**A target ionisation energy among films that contain nitrogen**

Which of 10 films that contain nitrogen has an ionisation energy of 5.758 eV, within 0.060 eV? We calculated the ionisation energy one candidate at a time with PBE+D3(BJ) in SIESTA 5.4.2. All structures were relaxed with PBE before these calculations. From earlier calculations, the candidates have the following values of band gap.

```
candidate       crystal structure    film  band gap (eV)
SrMg2N2(11-20)              P-3m1   7.3 Å           0.65
AlN(10-10)               wurtzite   8.1 Å           2.58
GaIn2As2N(100)              I-4m2   4.0 Å           0.29
LiPN2(110)                  I-42d   4.8 Å           2.79
Sn3N4(0001)                P6_3/m   3.5 Å           1.21
InAlN2(100)                Pna2_1   8.6 Å           1.02
SiGeN2O(010)                   Cm   6.0 Å           1.68
Ga2InN3(010)                   Cm  15.0 Å           0.77
ZnSiN2(100)                Pna2_1   5.3 Å           2.31
AlGaPN(11-20)                 R3m   7.1 Å           1.00
```

Earlier results for films that contain nitrogen show that those with a larger band gap mostly have a higher ionisation energy, which guides the choice among these candidates.

A first calculation for InAlN2(100) yields an ionisation energy of 5.152 eV. The value is below the target, and the next candidate therefore has a larger band gap. For SiGeN2O(010), with 1.68 eV, the result is 6.438 eV. Joining the last two results by a straight line suggests a band gap of roughly 1.33 eV. The closest remaining candidate is Sn3N4(0001), at 1.21 eV, which yields 5.942 eV. Taken together, the results so far and the rule guiding the search place the wanted crystal at a band gap between 1.02 eV and 1.21 eV, but none of the remaining untried candidates falls in that range. The closest result was that of Sn3N4(0001), at 5.942 eV, so the search ends here after three runs without a match.